Our aim is a crystal with a band gap of 1.365 eV, within 0.060 eV, among 8 crystals that contain gallium. We calculate candidates one after the other with PW91 in Quantum ESPRESSO. Before these calculations, PBEsol relaxes all crystal structures. Below, we list the mean atomic mass of each candidate, available before the search.

<table>
<tr><th>candidate</th><th>structure</th><th>mean atomic mass (u)</th></tr>
<tr><td>AlGaInSb3</td><td>P3m1</td><td>96.13</td></tr>
<tr><td>GaN</td><td>rock salt</td><td>41.87</td></tr>
<tr><td>Ga2Cu</td><td>P4/mmm</td><td>67.66</td></tr>
<tr><td>Ta2Ga3</td><td>P4/m</td><td>114.21</td></tr>
<tr><td>Al2GaSb3</td><td>Imm2</td><td>81.49</td></tr>
<tr><td>Al2GaP3</td><td>Imm2</td><td>36.10</td></tr>
<tr><td>GaB2SbN2</td><td>Cm</td><td>40.19</td></tr>
<tr><td>Al2GaAs3</td><td>Imm2</td><td>58.08</td></tr>
</table>

Earlier results for crystals that contain gallium show that those with a higher mean atomic mass mostly have a smaller band gap, and this guides the choice. We start with Ta2Ga3, which gives 0.000 eV. The last value lies below the target, so the next candidate needs a lower mean atomic mass. We choose Al2GaAs3 (58.08 u), which gives 1.384 eV. This is the crystal in question, and the search ends after two runs.